The task is to identify which of 9 crystals that contain selenium has a bulk modulus of 83.16 GPa, within 1.00 GPa. The bulk modulus is calculated for one candidate at a time with LDA in VASP.

The following table summarises the volume per atom of the candidates, taken from earlier calculations.

| candidate | structure | volume per atom (Å³) |
|---|---|---|
| BeSe | zinc blende | 16.514 |
| Mg2CdHg2Se5 | I-4m2 | 26.870 |
| Hg4SeS3 | P-43m | 25.646 |
| GeSnSe2 | P4/mmm | 23.555 |
| Zn2SeS | R3m | 20.147 |
| Mg4Te3Se | P-43m | 30.591 |
| Pb3SeS2 | P-3m1 | 25.890 |
| Zn3CdTe2SeS | P3m1 | 24.898 |
| ZnSe | wurtzite | 21.729 |

Previous results for crystals that contain selenium suggest that a larger volume per atom is mostly accompanied by a lower bulk modulus. The next candidate is chosen on this basis. A first calculation, for ZnSe, gives 71.22 GPa. With the result too low, a candidate with a smaller volume per atom is selected, namely BeSe at 16.514 Å³. It yields 83.67 GPa. The search is therefore complete, with this crystal as the result after two runs.